Finding a target band gap among crystals that contain indium

Goal: a band gap of 1.46 eV, to within 0.10 eV. The candidates are 10 crystals that contain indium. HSE06@PBE calculations in GPAW are run for one at a time. The geometry was not relaxed here. That step used PBE+D3(BJ) beforehand. Each candidate comes with a known mean atomic mass:

```
candidate,structure,mean atomic mass (u)
Ga5In3TeSe7,Cm,85.84
InBr3,C2/m,88.63
Ga3In9Te2Se9S,P31m,93.36
InSbTeSe2,R3m,104.42
InSbS3,C2/m,66.55
Ga4In4Se5S3,P3m1,76.83
InAgCl4,C2/m,60.75
AlGa2InSe4,P3m1,74.64
In2NCl,Pmn2_1,69.77
In2SeS,P2/m,85.17
```

Earlier results for crystals that contain indium show a trend. Those with a higher mean atomic mass mostly have a smaller band gap. This guides the choice.

For Ga4In4Se5S3, the first candidate, the calculation gives 1.23 eV. This falls short. A lower mean atomic mass should help, so AlGa2InSe4 is tried. Its mean atomic mass is 74.64 u, its result 1.50 eV. This is within the tolerance. It is the crystal we were looking for.